## Screening crystals that contain sulfur for a target band gap

We search 12 crystals that contain sulfur for a crystal with a band gap of 0.8 eV, accepting deviations up to 0.1 eV. Each candidate is calculated separately with PBEsol in VASP 6.6.1. The candidates are listed below together with their mean atomic mass, which is known beforehand.

<table>
<tr><th>candidate</th><th>structure</th><th>mean atomic mass (u)</th></tr>
<tr><td>AlGaAg2Se2S2</td><td>P-4</td><td>67</td></tr>
<tr><td>Zn3Cd3Te5S</td><td>Cm</td><td>100</td></tr>
<tr><td>KAuH2S2</td><td>Pm</td><td>50</td></tr>
<tr><td>Sn8SeS7</td><td>P2/m</td><td>78</td></tr>
<tr><td>MgCdS2O8</td><td>Amm2</td><td>27</td></tr>
<tr><td>ZnIn2S4</td><td>I-4</td><td>60</td></tr>
<tr><td>ZnBeS2</td><td>P-6m2</td><td>35</td></tr>
<tr><td>Ba3SO2</td><td>I4/mmm</td><td>79</td></tr>
<tr><td>GaTlSeS</td><td>Fmmm</td><td>96</td></tr>
<tr><td>Mg2SeS</td><td>R3m</td><td>40</td></tr>
<tr><td>Be3CdSe3S</td><td>R3m</td><td>51</td></tr>
<tr><td>Mg2ZnCdSeS3</td><td>Amm2</td><td>50</td></tr>
</table>

In earlier results for crystals that contain sulfur, those with a higher mean atomic mass have mostly shown a smaller band gap, and the selection of candidates relies on this.

1. The first candidate is Sn8SeS7, for which the band gap comes out as 0.0 eV.
2. This is too low, so the next candidate should have a lower mean atomic mass. We choose ZnIn2S4, whose mean atomic mass is 60 u, and obtain 1.5 eV.
3. By a straight line through the last two results, the target lies near a mean atomic mass of 68 u. AlGaAg2Se2S2 comes closest among the rest (67 u) and gives 1.0 eV.

The search ends here without a match. Judging from the results so far and the rule that guided the selection, the sought crystal should have a mean atomic mass between 67 u and 78 u, yet none of the untried candidates falls within that interval. The closest result was that of AlGaAg2Se2S2, with 1.0 eV.